## Screening films that contain sulfur for a chosen ionisation energy

Our task is to find, among 12 films that contain sulfur, a crystal whose ionisation energy equals 5.508 eV within 0.090 eV. Calculations with PBE in VASP are carried out for one candidate at a time. Earlier work has established the mean nearest-neighbour distance of all candidates. The values are as follows.

| candidate | crystal structure | film | mean nearest-neighbour distance (Å) |
|---|---|---|---|
| CdZnS2(11-20) | P3m1 | 8.0 Å | 2.3614 |
| Cd5Se2S3(11-20) | R3m | 8.5 Å | 2.5386 |
| La2SO6(001) | C2/c | 12.1 Å | 1.8601 |
| GaCuSeS(11-20) | P3m1 | 7.9 Å | 2.3333 |
| ZrSeS(110) | Imma | 5.3 Å | 2.4792 |
| Pb3TeSeS(11-20) | P3m1 | 8.9 Å | 2.8576 |
| SnPb2SeS2(010) | Cm | 4.3 Å | 2.7147 |
| Y2Al2SO5(11-20) | – | 11 Å, S at the surface | 1.9944 |
| Zr5S2O8(001) | – | 14 Å, S at the surface | 2.1334 |
| Pb3SeS2(110) | I4/mmm | 9.1 Å | 2.9433 |
| TiS2(001) | Fd-3m | 4.9 Å | 2.2989 |
| Cd3TeSeS(010) | Cm | 8.8 Å | 2.5950 |

For films that contain sulfur, earlier results indicate that the ionisation energy is mostly lower where the mean nearest-neighbour distance is larger. The choice of candidate is guided accordingly. Starting with ZrSeS(110), we obtain 5.791 eV. The result exceeds the target. We therefore turn to Cd3TeSeS(010), whose mean nearest-neighbour distance is larger at 2.5950 Å, and obtain 5.662 eV. The last two results suggest, on a straight line, a mean nearest-neighbour distance of about 2.7332 Å. We therefore calculate SnPb2SeS2(010), whose mean nearest-neighbour distance of 2.7147 Å is the closest remaining, and obtain 4.649 eV. Consider what the calculations have established. By the guiding rule and the values already obtained, the sought crystal ought to have a mean nearest-neighbour distance lying between 2.5950 Å and 2.7147 Å. Among the candidates not yet examined, none does. The search therefore finds no crystal, and the nearest result remains 5.662 eV for Cd3TeSeS(010).